# Screening films that contain iron by net spin moment per atom

Target: a net spin moment per atom of 1.662 μB, within 0.050 μB. The candidates are 12 films that contain iron. We run PBEsol calculations in GPAW, one crystal after another.

Earlier calculations cover the density of states near the Fermi level of each candidate. The values are collected in this table.

```json
[
  {"candidate": "FeNiPt(11-20)", "crystal structure": "P3m1", "film": "6.6 Å", "DOS within 0.2 eV of the Fermi level (states/eV per atom)": 0.961},
  {"candidate": "MnFeNi2(001)", "crystal structure": "–", "film": "8 Å, Mn at the surface", "DOS within 0.2 eV of the Fermi level (states/eV per atom)": 0.915},
  {"candidate": "FeGe2(101)", "crystal structure": "I4/mcm", "film": "9.4 Å", "DOS within 0.2 eV of the Fermi level (states/eV per atom)": 0.577},
  {"candidate": "MnAl2FeSn2(001)", "crystal structure": "P-4m2", "film": "6.0 Å", "DOS within 0.2 eV of the Fermi level (states/eV per atom)": 0.807},
  {"candidate": "TaFeO4(001)", "crystal structure": "P2_1/c", "film": "7.6 Å", "DOS within 0.2 eV of the Fermi level (states/eV per atom)": 0.237},
  {"candidate": "FeCo3Si4(001)", "crystal structure": "–", "film": "9 Å, Fe at the surface", "DOS within 0.2 eV of the Fermi level (states/eV per atom)": 0.713},
  {"candidate": "FeCo2Ni3(100)", "crystal structure": "C2/m", "film": "6.0 Å", "DOS within 0.2 eV of the Fermi level (states/eV per atom)": 1.158},
  {"candidate": "FePd3(111)", "crystal structure": "Cu3Au type", "film": "8.8 Å", "DOS within 0.2 eV of the Fermi level (states/eV per atom)": 0.846},
  {"candidate": "FeCoPt(100)", "crystal structure": "Imm2", "film": "5.3 Å", "DOS within 0.2 eV of the Fermi level (states/eV per atom)": 1.083},
  {"candidate": "InFe2Sb(100)", "crystal structure": "P2_1", "film": "5.0 Å", "DOS within 0.2 eV of the Fermi level (states/eV per atom)": 0.884},
  {"candidate": "FeNiPt2(110)", "crystal structure": "Pmmm", "film": "4.3 Å", "DOS within 0.2 eV of the Fermi level (states/eV per atom)": 1.191},
  {"candidate": "FeSe(10-10)", "crystal structure": "NiAs type", "film": "9.7 Å", "DOS within 0.2 eV of the Fermi level (states/eV per atom)": 1.108}
]
```

Earlier results for films that contain iron show a trend. Those with a higher density of states near the Fermi level mostly have a larger net spin moment per atom. We use this to guide the choice.

First up is MnFeNi2(001), with a net spin moment per atom of 1.893 μB. Too high. We move to a lower density of states near the Fermi level and try FePd3(111) (0.846 states/eV per atom). The result is 1.055 μB. Drawing a straight line through the last two results gives a density of states near the Fermi level of about 0.896 states/eV per atom. We pick InFe2Sb(100), whose density of states near the Fermi level of 0.884 states/eV per atom is closest. It gives 1.138 μB. Status: finished, no crystal found. From the results and the search rule, the wanted crystal would need a density of states near the Fermi level from 0.884 states/eV per atom to 0.915 states/eV per atom. No remaining candidate has a density of states near the Fermi level in that span. The closest value was the one for MnFeNi2(001), at 1.893 μB.